In this example we had 13 crystals that contain aluminium and wanted to find one with a minimum direct gap of 4.139 eV, within 0.200 eV. We calculated the minimum direct gap with mBJ in VASP 6.6.1, one candidate at a time. The structures used here came from an earlier relaxation with PBEsol. To guide the search, we used the mean atomic mass, which was already known for all candidates. The table below gives it.

| candidate | mean atomic mass (u) |
|---|---|
| Al2GeSnO6 (R3) | 34 |
| AlGa2In3N6 (P31m) | 50 |
| Al5InSb6 (Pm) | 82 |
| AlInAs2 (R3m) | 73 |
| AlN (zinc blende) | 20 |
| Sc2AlInN4 (R-3m) | 36 |
| ScAlO3 (Pnma) | 24 |
| Y3AlO6 (R3) | 39 |
| ScAlN2 (P-4m2) | 25 |
| YScAlN3 (P3m1) | 34 |
| Al2GaIn2N5 (R3m) | 42 |
| AlGa3In2P6 (Cm) | 54 |
| AlBPN (P3m1) | 21 |

Our choice was guided by earlier results for crystals that contain aluminium. In those, a higher mean atomic mass had mostly come with a smaller minimum direct gap.

1. We began with Al2GeSnO6 and obtained a minimum direct gap of 2.745 eV.
2. This was too low, so next we chose a crystal with a lower mean atomic mass: AlN, whose mean atomic mass is 20 u. It gave 5.255 eV.
3. From a linear estimate through the last two points, the target lay near a mean atomic mass of 26 u. The nearest candidate left was ScAlN2, with 25 u. Its result was 4.186 eV.

This was the crystal we had been looking for, so the search stopped here.